## Screening crystals of space group Imm2 by transverse speed of sound

This part of the data set looks for a crystal among 14 crystals of space group Imm2 whose transverse speed of sound is 3.24 km/s, to within 0.10 km/s. Candidates are calculated one after the other with PBEsol in Quantum ESPRESSO. For each candidate, the mean nearest-neighbour distance is already available from earlier calculations and is collected in the table that follows.

| candidate | mean nearest-neighbour distance (Å) |
|---|---|
| In2Se3 | 2.56 |
| B3SbAsP | 2.06 |
| BaSrLi2P2 | 2.76 |
| NaNO2 | 1.56 |
| Al3AsP2 | 2.38 |
| Al2BP3 | 2.11 |
| In3Sb2P | 2.64 |
| Mg4H5F3 | 1.95 |
| Al3SbAsP | 2.46 |
| Ga3SbAsP | 2.46 |
| AlGa2As2P | 2.41 |
| In2Te3 | 2.78 |
| In3SbAsP | 2.64 |
| Zn2HgSe2S | 2.43 |

Earlier results for crystals of space group Imm2 show that those with a larger mean nearest-neighbour distance mostly have a lower transverse speed of sound, and this guided the choice of candidates. The search starts with Al2BP3, whose transverse speed of sound comes out at 4.94 km/s. Being above the target, this calls for a larger mean nearest-neighbour distance. The next candidate is therefore In3Sb2P, whose mean nearest-neighbour distance of 2.64 Å leads to 2.07 km/s. From a straight line through the previous two points, the target should correspond to a mean nearest-neighbour distance of about 2.42 Å. The candidate nearest to this is AlGa2As2P, with 2.41 Å, which gives 3.18 km/s. With this the search ended, since this crystal meets the target of 3.24 km/s, after three runs in total.